# Searching crystals of space group P2 for a wanted density of states near the Fermi level

Using PBEsol in GPAW, the density of states near the Fermi level was calculated for one candidate at a time, to find which of 10 crystals of space group P2 reaches 0.22 states/eV per atom, within 0.01 states/eV per atom. Previous calculations already provide the volume per atom for all candidates. They are collected in the table.

```
candidate  volume per atom (Å³)
ZrHfMoSi6                 15.05
TiTaVSi6                  13.62
TaNbMoSi6                 14.02
ZrVMoSi6                  14.02
HfTaVSi6                  14.29
ZrTiWSi6                  14.41
HfTaNbSi6                 14.83
HfTaMoSi6                 14.46
TiNbMoSi6                 13.84
Sr2Al5Ga3                 21.37
```

Among crystals of space group P2, a larger volume per atom has mostly gone with a lower density of states near the Fermi level in earlier results, and the search uses this.

First in line is HfTaVSi6. Its density of states near the Fermi level is 0.27 states/eV per atom. Since the value is too high, the next candidate should have a larger volume per atom. That is HfTaNbSi6, at 14.83 Å³, and it yields 0.22 states/eV per atom. That settles it. This crystal is the one looked for, after two runs in total.